This search varies the biaxial strain in the (001) plane for ZrHf2VO8 (Cmmm). The target density is 7.705 g/cm³, within 0.020 g/cm³. Each run is a calculation with PBEsol in VASP. The choice of setting is limited to -3.6, -2.4, -1.2 and 0 %.

Start at −1.2 %. The run gives 7.484 g/cm³. Result so far: too low. From physics, stretching a crystal usually lowers its density. The search therefore continues with −3.6 %, which gives 7.698 g/cm³. This is close enough. The search stops.